### Biaxial strain in the (001) plane as a control on the in-plane stress of HfTiO4 (Pnc2)

I now ask what biaxial strain in the (001) plane brings the in-plane stress of HfTiO4 (Pnc2) to −7.458 GPa, allowing a tolerance of 0.800 GPa. To find out, I carried out a series of RPBE calculations in VASP. The available data are limited to the settings -2.4, -1.2, +1.2 and +2.4 %.

A first calculation at −1.2 % yields −3.912 GPa. It is known that more stretching needs more tensile stress. With the current value too high, this points me towards −2.4 %, where the result is −7.775 GPa. That is close enough to −7.458 GPa, and the search is complete. Interpolation between the calculated points places exactly −7.458 GPa at approximately −2.30 %.